For NbWTe4 (P-6m2), the biaxial strain in the (0001) plane giving a density of 8.31 g/cm³, to within 0.02 g/cm³, was sought through a series of calculations with rev-vdW-DF2 in Quantum ESPRESSO 7.5. The available settings were limited to -3, -2, -1 and 0 %, and no runs were made at other values.

The run at −3 % came first and gave 8.63 g/cm³.
The value so far was too high. Since stretching a crystal usually lowers its density, the next run used −2 %, which gave 8.52 g/cm³.
The straight line through the two most recent results crossed the target near −0.1 %. At 0 %, the nearest available setting, the result was 8.30 g/cm³.
The result lay within the tolerance around the target of 8.31 g/cm³, so no further run was made.